Biaxial strain in the (0001) plane as a control on the in-plane stress of ZnCd3S4 (P3m1)

This section traces a search for the biaxial strain in the (0001) plane at which the in-plane stress of ZnCd3S4 (P3m1) equals -1.2 GPa, within 0.3 GPa, based on LDA calculations performed in GPAW 26.7.0. It should be kept in mind that the calculations were restricted to -2.4, -1.2, +1.2 and +2.4 %.

Starting at +1.2 %, the result is 1.3 GPa. The current value is too high, and the physics offers a clear guide here: more stretching needs more tensile stress. Following this, the search turns to -1.2 %, where the value is -1.3 GPa. With the result now inside the tolerance, the search ends. It required two runs in all.